Screening crystals of space group R3m that contain nitrogen for a set value of density of states near the Fermi level

Which of 13 crystals of space group R3m that contain nitrogen has a density of states near the Fermi level of 0.651 states/eV per atom, within 0.020 states/eV per atom? We calculate the density of states near the Fermi level for one candidate at a time, with r2SCAN in VASP.

The volume per atom of each candidate is known from earlier calculations:

| candidate | volume per atom (Å³) |
|---|---|
| Nb3VC2N2 | 10.5 |
| Zr3HfC3N | 12.7 |
| Al4PN3 | 12.4 |
| HfMoCN | 11.1 |
| Ga2PN | 15.7 |
| Ga2In2As3N | 22.2 |
| Zr2Nb3C2N3 | 11.5 |
| TiMoCN | 10.0 |
| HfTi2Nb2N5 | 10.4 |
| Mg2AuN | 14.3 |
| HfV4CN4 | 9.3 |
| ZrHfN2 | 14.9 |
| ZrMoCN | 11.3 |

Among crystals of space group R3m that contain nitrogen, a larger volume per atom has mostly gone with a lower density of states near the Fermi level in earlier results, and the choice follows this. We start with Al4PN3. Its density of states near the Fermi level comes out as 0.090 states/eV per atom. The value falls short, so we choose a smaller volume per atom. HfV4CN4, with 9.3 Å³, gives 0.652 states/eV per atom. That matches the target of 0.651 states/eV per atom, so this crystal is the one sought. The search ends after two runs.